Finding the right maximum zone-centre phonon frequency without LO shift among crystals that contain niobium

We look for a crystal with a maximum zone-centre phonon frequency without LO shift of 642.7 cm⁻¹, within 7.0 cm⁻¹, among 9 crystals that contain niobium, calculating one candidate after another with SevenNet-0 in SevenNet. The candidates and their known values of mean atomic mass are these:

```
candidate,structure,mean atomic mass (u)
TaNbN2,P3m1,75.5
LuNbO4,P-4m2,55.3
Ta2Nb2RuMoN6,P-6,69.1
NbW3,P2/m,161.1
TaNbN,P3m1,96.0
Ba3CaNb2O9,P6_3/mmc,52.1
NbSO,Cmmm,47.0
ZrTi2NbO8,P-1,34.0
Ta8Nb2B5,C2/m,112.5
```

Looking at earlier results for crystals that contain niobium, a higher mean atomic mass generally comes with a lower maximum zone-centre phonon frequency without LO shift. This trend, limited to crystals that contain niobium, shapes the search. The first candidate is NbSO, with a maximum zone-centre phonon frequency without LO shift of 496.4 cm⁻¹. The result falls short, pointing to a crystal with a lower mean atomic mass. We take ZrTi2NbO8, at 34.0 u, and obtain 639.9 cm⁻¹. That settles it: this is the crystal that meets the target of 642.7 cm⁻¹.